Find, among 9 crystals of space group Pmm2 that contain phosphorus, one with a Debye temperature of 339.64 K within 7.00 K. Each candidate is calculated in turn with PET-MAD-S 1.6 in UPET. For each candidate, the mean atomic mass is given:

| candidate | mean atomic mass (u) |
|---|---|
| Al5InP6 | 36.3 |
| Al3InSb2P2 | 62.7 |
| AlGa3SbP3 | 56.4 |
| TaRuP2 | 86.0 |
| GaIn5BiP5 | 84.0 |
| Ga2InSbAsP | 80.3 |
| GaTlAsP | 95.0 |
| InBAsP | 57.9 |
| In4As3P | 89.4 |

Earlier results for crystals of space group Pmm2 that contain phosphorus show mean atomic mass and Debye temperature mostly moving in opposite directions: a higher mean atomic mass, a lower Debye temperature. The next candidate is chosen accordingly.

First, Ga2InSbAsP. Its Debye temperature comes out as 281.23 K.

To bring the value up, we choose a lower mean atomic mass. Al3InSb2P2 has 62.7 u and gives 313.38 K.

This is too low, so a crystal with a lower mean atomic mass comes next: AlGa3SbP3, with a mean atomic mass of 56.4 u. It gives 375.44 K.

By a straight line through the last two points, the target needs a mean atomic mass near 60.0 u. InBAsP, with 57.9 u, is closest among the rest and yields 372.02 K.

Solution. To reach 339.64 K, the wanted crystal would need a mean atomic mass between 57.9 u and 62.7 u, as follows from the results and the search rule. No untried candidate falls in this interval, and the search closes here. The closest value obtained was 313.38 K, for Al3InSb2P2.